### Effect of biaxial strain in the (001) plane on the in-plane stress of LaS (rock salt), with a target value in view

I search for the biaxial strain in the (001) plane that brings the in-plane stress of LaS (rock salt) to 4.051 GPa ± 0.500 GPa, calculating with PBEsol in GPAW 26.7.0. Available settings: -2, -1, +1 and +2 %. Calculations at other settings are not possible.

The first run, at +1 %, gives 2.274 GPa. My current result is too low, and more stretching needs more tensile stress. I therefore chose +2 % and obtained 4.245 GPa. It matches the target of 4.051 GPa within the tolerance. Search complete. Between the runs, an interpolation puts the exact value of 4.051 GPa at about +1.90 %.